# A wanted volume per atom among crystals that contain arsenic

Which of these 10 crystals that contain arsenic has a volume per atom of 21.8 Å³, within 0.5 Å³? I calculate the volume per atom one candidate at a time, with SevenNet-0 in SevenNet.

The table gives the known mean atomic mass of every candidate.

| candidate | mean atomic mass (u) |
|---|---|
| AlNi4As3 (P-6m2) | 60.8 |
| Pb2As2O7 (Fd-3m) | 61.5 |
| NbAsO5 (P4/nmm) | 35.4 |
| Al12SbAs2P9 (Cm) | 36.4 |
| Mg2SiSnAs4 (I-4) | 61.9 |
| Al2InSb2As (P3m1) | 81.2 |
| Ga2InAs3 (Imm2) | 79.8 |
| Mn2Cu2SbAs (P2_1/m) | 72.3 |
| AlGa2AsP2 (P3m1) | 50.5 |
| AlGaIn2As4 (Pm) | 78.3 |

I rely on a trend seen in earlier results for crystals that contain arsenic: a higher mean atomic mass usually means a larger volume per atom. Starting with AlGaIn2As4: 26.6 Å³. The result is above the target, so the next pick has a lower mean atomic mass. That is Mg2SiSnAs4, with 61.9 u, and it gives 26.3 Å³. Too high. Moving to a lower mean atomic mass, the next choice is AlGa2AsP2 (50.5 u), which yields 21.7 Å³. That matches 21.8 Å³, so the search ends here.